**Selection among films that contain tellurium by electron affinity**

Calculations with HSE06@PBE in GPAW, performed for one candidate at a time, were used to find which of 15 films that contain tellurium has an electron affinity of 3.939 eV, within 0.070 eV. Structural relaxation had been carried out beforehand with PBEsol.

Earlier calculations provide the band gap for every candidate, as given below.

```
candidate,crystal structure,film,band gap (eV)
Ge4Te2SeS(010),Cm,6.0 Å,1.0
Mg3Te2S(11-20),P3m1,10.9 Å,3.1
Y2TeO6(10-11),R-3,4.9 Å,4.7
Cs2TeI6(111),Fm-3m,13.4 Å,2.0
Cd3Te2S(10-10),–,"12 Å, S at the surface",1.8
Cd2TeSe(11-20),P3m1,8.9 Å,2.2
Si2Te3O10(001),–,"9 Å, Si at the surface",4.9
RbAuTe(001),Pmma,14.4 Å,1.5
MgTe(10-10),P6_3mc,7.9 Å,2.8
Zn2TeS(11-20),R3m,6.1 Å,2.6
Pb3TeSe2(010),P2_1/m,6.6 Å,1.0
LiBiTeSe(100),Pmn2_1,6.7 Å,1.1
Cd3Te2Se(100),Imm2,9.0 Å,2.2
NaSbTeSe(11-20),R3m,10.6 Å,1.2
ZnBe2CdTe3Se(010),Cm,6.2 Å,2.3
```

Among films that contain tellurium, a larger band gap has mostly gone with a smaller electron affinity in earlier results. The search was guided by this relation. We began with MgTe(10-10), whose electron affinity comes out as 3.295 eV. The result falls short of the target. Moving to a smaller band gap, we calculated RbAuTe(001) (1.5 eV) and obtained 2.427 eV. The result for RbAuTe(001) moved away from the target, contrary to the rule of thumb, so the band gap is evidently not the only factor. The search continues. With the value below the target, we turned to Ge4Te2SeS(010), whose band gap is smaller at 1.0 eV, giving 3.979 eV. Since its value matches the target of 3.939 eV within the tolerance, this crystal is the one that was looked for.